At which biaxial strain in the (010) plane does the volume per atom of CrB4 (Immm) come to 7.7 Å³, within 0.1 Å³? This is answered with calculations in UPET, using PET-OMAD-S. The only settings that can be computed are 0, +1, +2 and +3 %.

A first calculation at 0 % yields 7.3 Å³.

The current value is too low. From physics, stretching a crystal usually gives it more volume. The search therefore moves to +1 %. This run gives 7.4 Å³.

The change was in the right direction. It was too small. A run further on, at +2 %, gives 7.5 Å³.

The last step went the right way but not far enough. The next run is at +3 %, further on. It gives 7.7 Å³.

The result falls inside the tolerance. The search is complete.